Biaxial strain in the (0001) plane needed for a given mean nearest-neighbour distance in GaInO3 (P6_3/mmc)

For GaInO3 (P6_3/mmc), the biaxial strain in the (0001) plane is sought at which the mean nearest-neighbour distance comes to 1.9809 Å (within 0.0009 Å). The runs use PBEsol in VASP 6.6.1. Runs are possible only at the following settings: -2, -1, 0, +1 and +2 %.

The search starts at 0 %, which gives 1.9920 Å. -1 % is chosen next, because the value is too high and stretching a crystal usually moves its atoms apart. It gives 1.9868 Å. Drawing a straight line through the last two results puts the target near -2.1 %. The run at -2 %, the nearest setting, gives 1.9814 Å. This lies within the tolerance of the target, so no further run is needed. Total: three runs.

The table lists every run, in order of execution.

| strain (%) | mean nearest-neighbour distance (Å) |
|---|---|
| 0 | 1.9920 |
| -1 | 1.9868 |
| -2 | 1.9814 |